A search was made among 14 crystals that contain sodium for a band gap of 3.033 eV, within 0.200 eV, with each candidate calculated in turn using LDA in Quantum ESPRESSO.

Values of the mean atomic mass, already known for every candidate, are given in the table below.

| candidate | structure | mean atomic mass (u) |
|---|---|---|
| NaLi7O4 | P-43m | 11 |
| Na2GeO3 | Cmc2_1 | 28 |
| NaGaTe2 | I4/mcm | 87 |
| NaInS2 | R-3m | 50 |
| NaGe3P3 | Pmc2_1 | 48 |
| NaBeP | P6_3/mmc | 21 |
| NaBiO3 | R3c | 56 |
| NaInW2O8 | P2 | 53 |
| NaLiO | P6_3/mmc | 15 |
| NaSnP | P6_3mc | 58 |
| NaMn6ZnN2 | P4/mmm | 45 |
| NaZn2Ga2 | I4/mmm | 59 |
| Na2CdSe2O6 | R-3m | 37 |
| NaAu3S2 | Fd-3m | 113 |

Among crystals that contain sodium, a higher mean atomic mass had been found mostly to go with a smaller band gap in earlier results. The search made use of this trend.

The first candidate was NaGe3P3, whose band gap came out as 0.902 eV. As the value fell short of the target, the next candidate was NaLi7O4, whose mean atomic mass was lower at 11 u. The result was 4.924 eV. By a linear estimate from the two latest results, the target corresponds to a mean atomic mass of about 28 u. The closest remaining candidate, Na2GeO3 at 28 u, yielded 3.144 eV. This result identified the crystal that had been sought, after three runs.